### Search among films with (001) faces that contain oxygen for a chosen ionisation energy

Which of 10 films with (001) faces that contain oxygen has an ionisation energy of 6.477 eV, within 0.100 eV? The ionisation energy is calculated for one candidate at a time with HSE06 in VASP 6.6.1. Structures were relaxed beforehand with PBEsol.

Below is the band gap for every candidate. These values were calculated earlier.

| candidate | crystal structure | film | band gap (eV) |
|---|---|---|---|
| HfTiSeO3(001) | – | 7 Å, Se at the surface | 2.18 |
| KSbO2(001) | C2/c | 9.2 Å | 2.98 |
| TiGeO4(001) | P-42_1m | 17.6 Å | 3.27 |
| BiAsO4(001) | I4_1/a | 8.7 Å | 4.03 |
| HfO2(001) | rutile | 6.4 Å | 5.73 |
| Ti3SeO5(001) | – | 14 Å, Se at the surface | 2.64 |
| Zr3S2O4(001) | – | 8 Å, S at the surface | 2.45 |
| CO2(001) | P4_12_12 | 5.6 Å | 7.51 |
| MgZnO2(001) | – | 11 Å, Zn at the surface | 2.98 |
| ZrHfO4(001) | – | 7 Å, O at the surface | 5.20 |

Earlier results for films with (001) faces that contain oxygen show that a larger band gap mostly goes with a higher ionisation energy. This guides the choice of candidates. The first run is for ZrHfO4(001). Its ionisation energy is 6.873 eV. Too high. BiAsO4(001) is chosen next for its smaller band gap of 4.03 eV. The result is 8.179 eV. The run for BiAsO4(001) went the wrong way. The band gap evidently does not settle the outcome by itself. Since the result is above the target, HfTiSeO3(001) is chosen next for its smaller band gap of 2.18 eV. Its result is 6.490 eV. That is close enough to 6.477 eV. This crystal is the one looked for.